Among 12 crystals that contain hafnium, a crystal with a mean nearest-neighbour distance of 2.063 Å, within 0.030 Å, is sought. Candidates are calculated one after the other with MACE-MPA-0+D3(BJ) in MACE 0.3.16.

Known values of the mean atomic mass are available for every candidate, as listed here.

```
candidate  structure  mean atomic mass (u)
ZrHfSe4        I-4m2                 97.60
Ce3HfO8         C2/m                 60.57
HfSiO4         P-3m1                 45.10
ZrHf4Se10       C2/m                106.33
Ba2ZrHfO6      Fm-3m                 64.04
Hf2SnO6         C222                 63.52
HfBrN           R-3m                 90.80
HfTi2SiO8         Pm                 35.86
Hf5SiN8         R-3m                 73.76
BaHf2SnO6       Pmm2                 70.90
SrCaHf2O6       P4mm                 58.07
ZrHfO4          Pmmn                 55.62
```

The selection is guided by a trend seen in earlier results for crystals that contain hafnium: where the mean atomic mass is higher, the mean nearest-neighbour distance is mostly larger as well. A first calculation was made for Ba2ZrHfO6, giving 2.269 Å. That is too high, so the next candidate should have a lower mean atomic mass: HfSiO4, with a mean atomic mass of 45.10 u. It gives 1.751 Å. A straight line through the last two results puts the target at a mean atomic mass of about 56.51 u. Of the remaining candidates, ZrHfO4 comes nearest (55.62 u), and it gave 2.074 Å. This is the crystal that was looked for, and no further candidates are examined. In total, three runs were required.